This memo records a search for the biaxial strain in the (10-10) plane at which SiGe13 (R3m) has a strain normal to the plane of 0.667 %, within 0.100 %, using Tersoff in LAMMPS 22 Jul 2025. The set of permitted settings is -3, -1.5, +1.5 and +3 %. Runs outside this set are not possible.

Starting at +3 %, the calculation gives −1.356 %. A crystal that is stretched in a plane usually gets thinner across it. With the value too low, this points to −1.5 % as the next setting. Result: 0.724 %. The result meets the target of 0.667 % within tolerance. The search ends after two runs.